**Search across crystals of space group P2_1 for a given band gap**

The aim is to find, among 10 crystals of space group P2_1, one with a band gap of 3.27 eV within 0.10 eV. Candidates are calculated one by one using PBE in Quantum ESPRESSO.

Earlier calculations give the following values of formation energy for the candidates.

```
candidate  formation energy (eV/atom)
ScTaO4                          -3.15
NbAlO4                          -2.70
Al2GaPN2                        -0.76
MnMoSi2                         -0.35
AlPO4                           -2.62
GaRu2P                          -0.41
LuNbO4                          -3.12
CdAgIrSn                         0.00
Al2GaSbN2                       -0.46
Al2GaAsN2                       -0.67
```

The choice of candidate is guided by earlier results for crystals of space group P2_1: in these, the formation energy and band gap mostly move in opposite directions, so a higher formation energy points to a smaller band gap.

The first candidate is LuNbO4, with a calculated band gap of 2.86 eV. The last result is short of the target, so the search moves to ScTaO4, which has a lower formation energy (-3.15 eV/atom). It returns 3.21 eV. This is the crystal the search was looking for, so it ends here.